Target for Ba2SrTi3O9 (Cmmm): band gap of 3.78 eV, tolerance 0.01 eV. The setting varied is pressure. Calculations use GLLB-SC in GPAW 26.7.0. These calculations start from structures relaxed with r2SCAN. The grid of settings is fixed at 0, 4, 8, 12 and 16 GPa, so every run has to use one of these.

First run at 16 GPa gives 4.00 eV. Too high on the first run, which already used an extreme setting. The search can only continue on the opposite side. 8 GPa gives 3.91 eV.

Straight-line estimate: -3.6 GPa. Next run at 0 GPa, the nearest available, returns 3.78 eV. This result is close enough to 3.78 eV, and the search ends.